Using PBEsol in CP2K, I look for the biaxial strain in the (001) plane at which the volume per atom of TiWSi2 (Pmc2_1) equals 14.563 Å³, within 0.020 Å³. I can only run the calculations at 0, +1, +2 and +3 %, so the answer must be picked from these settings.

The first calculation is at 0 %. It gives 14.262 Å³.

The current result is too low. I use the fact that stretching a crystal usually gives it more volume to choose the side, and run +2 %. The result is 14.558 Å³. The result lies within the tolerance, so I am done after two runs.